## Finding the biaxial strain in the (0001) plane that gives Mo2SeS3 (R3m) a chosen volume per atom

For Mo2SeS3 (R3m), I searched for the biaxial strain in the (0001) plane that gives a volume per atom of 17.24 Å³ within 0.04 Å³, using calculations with PBE+D3(BJ) in VASP 6.6.1. Runs were possible only at -3, -2, -1 and 0 %, so I had to choose from these values.

My first run, at -1 %, gave 17.49 Å³.
The value so far was too high. Since stretching a crystal usually gives it more volume, I moved to -2 %, which gave 17.23 Å³.
Since this lies within the tolerance, I took it as the final result and stopped.